Biaxial strain in the (001) plane as a control on the in-plane stress of K3TaO8 (I-42m)

This search targets an in-plane stress of 1.1 GPa, within 0.1 GPa, for K3TaO8 (I-42m). The variable is the biaxial strain in the (001) plane, and PBEsol calculations in VASP 6.6.1 supply each value. Runs are available at -1.5, -0.75, +0.75 and +1.5 % and at no other settings.

We begin at +1.5 % and obtain 1.4 GPa. The search now has a value that is too high. Because more stretching needs more tensile stress, it turns to -0.75 %, and this run produces -0.8 GPa. Between -0.75 % and +1.5 % the result crosses the target, so we run +0.75 % next. It yields 0.7 GPa. The search ends without a match. Settings +0.75 % and +1.5 % bracket the target of 1.1 GPa, yet both miss it by more than the tolerance. The nearer result belongs to +1.5 %, at 1.4 GPa, and a straight line through the two results crosses the target at about +1.18 %.